Screening of crystals that contain magnesium for a specified minimum direct gap

Which of the 10 crystals that contain magnesium has a minimum direct gap of 5.113 eV, within 0.200 eV? To answer this, candidates were calculated one after another with G0W0@PBEsol in VASP. All calculations were carried out on structures relaxed beforehand with PBE. For each candidate the mean atomic mass is already available, and the values are listed below.

```json
[
  {"candidate": "Y2MgTe4", "structure": "P-6m2", "mean atomic mass (u)": 101.8},
  {"candidate": "Mg3HgS4", "structure": "P3m1", "mean atomic mass (u)": 50.2},
  {"candidate": "CaMgH4", "structure": "P2_1/m", "mean atomic mass (u)": 11.4},
  {"candidate": "MgTe", "structure": "wurtzite", "mean atomic mass (u)": 76.0},
  {"candidate": "Mg3ZnO4", "structure": "Pm-3m", "mean atomic mass (u)": 25.3},
  {"candidate": "MgZnO2", "structure": "R-3m", "mean atomic mass (u)": 30.4},
  {"candidate": "MgSnO3", "structure": "cubic perovskite", "mean atomic mass (u)": 38.2},
  {"candidate": "MgSiO3", "structure": "R3c", "mean atomic mass (u)": 20.1},
  {"candidate": "Mg2HfGeO6", "structure": "R3", "mean atomic mass (u)": 39.6},
  {"candidate": "MgO", "structure": "rock salt", "mean atomic mass (u)": 20.2}
]
```

For crystals that contain magnesium, previous calculations indicate that those with a higher mean atomic mass mostly have a smaller minimum direct gap, and the next candidate was chosen on this basis.

The initial candidate was MgSiO3, whose minimum direct gap came out at 7.810 eV.

Since the value was too high, Mg3HgS4 was calculated next, its mean atomic mass of 50.2 u being higher. The result was 2.042 eV.

Linear estimation from the two most recent results points to a mean atomic mass of about 34.2 u. Among the remaining crystals, MgZnO2, with 30.4 u, is closest and gave 4.609 eV.

A straight line through the last two results places the target at a mean atomic mass of about 26.5 u. Of the remaining candidates, Mg3ZnO4 (25.3 u) comes closest, and it gave 5.167 eV.

As the value lies within the tolerance, this is the crystal sought, found after four runs.